At which strain along [110] under uniaxial stress does the volume per atom of Fe3NiN (Pm-3m) reach 10.588 Å³, within 0.006 Å³? I ran MACE-MPA-0 calculations in MACE to find out. Calculations were possible at -1.5, -0.75, 0, +0.75 and +1.5 %, and at no other settings.

Starting at −0.75 % gives 10.497 Å³. The value so far is too low. Since stretching a crystal usually gives it more volume, the next run goes to +0.75 %, which gives 10.559 Å³. Drawing a straight line through the last two results puts the target near +1.45 %. I ran the nearest setting, +1.5 %, and got 10.591 Å³. That is within the tolerance, so the search stops here.